Using Quantum ESPRESSO with PBEsol, we calculate the density of states near the Fermi level of 10 crystals that contain vanadium one at a time, until one reaches 0.62 states/eV per atom within 0.02 states/eV per atom.

Earlier calculations give the volume per atom of each candidate, listed below.

\begin{tabular}{lr}
\hline
candidate & volume per atom (Å³) \\
\hline
ZrVN2 (P-3m1) & 10.3 \\
HfVO4 (I-4m2) & 12.2 \\
NbV (P2\_1/m) & 15.3 \\
V2SeO2 (I4\_1md) & 14.3 \\
TiVMoC2 (R3m) & 10.9 \\
TaNbVC3 (I4mm) & 10.4 \\
SrZrVPbO6 (F-43m) & 12.6 \\
VWSi (half-Heusler) & 16.6 \\
V2Se5 (I4/mmm) & 33.3 \\
VCrN2 (Pmm2) & 8.1 \\
\hline
\end{tabular}

Among crystals that contain vanadium, a larger volume per atom has mostly gone with a higher density of states near the Fermi level in earlier results, and the search uses this as a guide. First up is NbV: 1.55 states/eV per atom. The value lies above the target. Next is ZrVN2, whose volume per atom of 10.3 Å³ is smaller, and it gives 0.71 states/eV per atom. Above target, so we choose a smaller volume per atom. VCrN2 (8.1 Å³) gives 0.49 states/eV per atom. In short, no crystal was found for the target of 0.62 states/eV per atom after three runs. Judging by the results and the search rule, the volume per atom should lie between 8.1 Å³ and 10.3 Å³, and no candidate left untried lies there. The closest so far is ZrVN2's 0.71 states/eV per atom.